### Search over biaxial strain in the (001) plane for a target strain normal to the plane of MgInNi2 (Heusler)

At which biaxial strain in the (001) plane does the strain normal to the plane of MgInNi2 (Heusler) come to −2.173 %, to within 0.200 %? Calculations with AM05 in VASP 6.6.1 are used to find out. Permitted settings for the runs: -1.5, -0.75, +0.75 and +1.5 %.

A first calculation at −0.75 % yields 1.220 %.

So far the value is too high. It is known that a crystal that is stretched in a plane usually gets thinner across it. The next setting is therefore +1.5 %, which gives −2.216 %.

The target is reached at +1.5 % (−2.216 %), after two runs.

By interpolation between the calculated points, exactly −2.173 % corresponds to roughly +1.472 %.